Among 12 crystals with the cubic Laves structure, we search for one with an elastic constant C11 of 35.06 GPa, within 7.00 GPa. Candidates are calculated one at a time with SevenNet-0 in SevenNet. Each candidate's volume per atom, as obtained in earlier calculations, is given in the table.

| candidate | volume per atom (Å³) |
|---|---|
| ThRh2 | 18.73 |
| GdCd2 | 24.80 |
| KSn2 | 32.66 |
| ZrV2 | 16.61 |
| LaAl2 | 22.50 |
| ZrFe2 | 14.60 |
| ZrZn2 | 16.99 |
| NaAs2 | 22.58 |
| MgZn2 | 16.86 |
| ZrCo2 | 13.85 |
| KP2 | 19.14 |
| ThIr2 | 19.13 |

Among crystals with the cubic Laves structure, a larger volume per atom has mostly gone with a lower elastic constant C11 in earlier results. The search uses this as a guide.

1. First, ZrZn2 is calculated: 152.97 GPa.
2. Too high, so we move to a larger volume per atom: GdCd2, with 24.80 Å³, gives 61.57 GPa.
3. The result is too high. Next is KSn2, whose volume per atom is larger (32.66 Å³), giving 40.50 GPa.

The result meets the target of 35.06 GPa within tolerance, and the search ends with this crystal after three runs.